The aim is to find the biaxial strain in the (11-20) plane that brings the minimum direct gap of Ce2CdHgO6 (R32) to 2.01 eV, with a tolerance of 0.01 eV. Runs were done with PBEsol in VASP. Runs can only be performed at the following settings: 0, +1.2, +2.4 and +3.6 %.

At 0 %, a value of 2.04 eV is obtained. A result that is too high at the edge of the range leaves only one direction open. Accordingly, +2.4 % was chosen next, giving 1.97 eV. A linear estimate from the last two runs puts the target at about +1.0 %. The closest setting available, +1.2 %, was used and gives 2.01 eV. With this, the tolerance is satisfied and the search was stopped.

All runs described above are listed below in the order in which they were carried out.

| strain (%) | minimum direct gap (eV) |
|---|---|
| 0 | 2.04 |
| 2.4 | 1.97 |
| 1.2 | 2.01 |